Goal: a density of states near the Fermi level of 0.94 states/eV per atom, to within 0.04 states/eV per atom. The candidates are 15 crystals that contain ruthenium. PBEsol calculations in GPAW are run for one at a time.

The mean nearest-neighbour distance of every candidate is known from earlier calculations. Here they are.

<table>
<tr><th>candidate</th><th>structure</th><th>mean nearest-neighbour distance (Å)</th></tr>
<tr><td>Rh3Ru7</td><td>P3m1</td><td>2.62</td></tr>
<tr><td>Zr3RuN4</td><td>I4/mmm</td><td>2.20</td></tr>
<tr><td>Al3Cu3Ru4</td><td>C2/m</td><td>2.51</td></tr>
<tr><td>AlNi2Ru</td><td>Heusler</td><td>2.50</td></tr>
<tr><td>CoRuSi4</td><td>R-3m</td><td>2.31</td></tr>
<tr><td>Ru4Si3Ge</td><td>Pm</td><td>2.44</td></tr>
<tr><td>RuMoGe</td><td>P-6m2</td><td>2.55</td></tr>
<tr><td>LaRu2As2</td><td>I4/mmm</td><td>2.59</td></tr>
<tr><td>ZrTiRuN3</td><td>P3m1</td><td>2.14</td></tr>
<tr><td>AgRu</td><td>P4/mmm</td><td>2.62</td></tr>
<tr><td>Ti5Ru3</td><td>P4/mmm</td><td>2.63</td></tr>
<tr><td>RuSe4</td><td>C2/m</td><td>2.43</td></tr>
<tr><td>Co2RhRu</td><td>Cmmm</td><td>2.55</td></tr>
<tr><td>ScRuB</td><td>P-62m</td><td>2.39</td></tr>
<tr><td>RuW</td><td>R-3m</td><td>2.73</td></tr>
</table>

The choice is guided by earlier results. In crystals that contain ruthenium, a larger mean nearest-neighbour distance mostly comes with a higher density of states near the Fermi level.

The first candidate is Zr3RuN4. Its density of states near the Fermi level comes out at 0.38 states/eV per atom. Too low. We move to a larger mean nearest-neighbour distance and pick RuSe4 (2.43 Å). The result is 0.30 states/eV per atom. RuSe4 did not follow the trend. Its result lies further from the target. Clearly mean nearest-neighbour distance is only part of the picture. The search goes on. To raise the result, a candidate with a larger mean nearest-neighbour distance is selected: RuW (2.73 Å), giving 0.93 states/eV per atom. Close enough. This is the crystal with a result near 0.94 states/eV per atom, and no more candidates are needed.